The aim is to find the biaxial strain in the (001) plane at which the density of Fe3PdN (Pm-3m) reaches 8.63 g/cm³, within 0.02 g/cm³. This is determined by calculations with MACE-MPA-0 in MACE. The runs are restricted to the settings -1.5, 0, +1.5 and +3 %.

Starting at +3 % gave 8.21 g/cm³.

Because stretching a crystal usually lowers its density, a result that is too low indicates on which side the next setting lies. 0 % was therefore run, giving 8.47 g/cm³.

A straight line through the last two runs reaches the target at about -1.8 %. The nearest available setting, -1.5 %, gave 8.63 g/cm³.

This lies within the tolerance, and the search was completed.